**Finding the biaxial strain in the (110) plane that gives BaS (rock salt) a chosen minimum direct gap**

Using PBEsol in Quantum ESPRESSO 7.5, we look for the biaxial strain in the (110) plane that brings the minimum direct gap of BaS (rock salt) to 2.06 eV, with a tolerance of 0.01 eV. The available settings are limited to -2.4, -1.6, -0.8 and 0 %.

We start at 0 % and get 2.10 eV. The first run already used a setting at one end of the range, and its result came out too high. That leaves only the settings on one side, so the next run uses -0.8 %, which gives 2.06 eV. The result is close enough to the target, so we are done after two runs.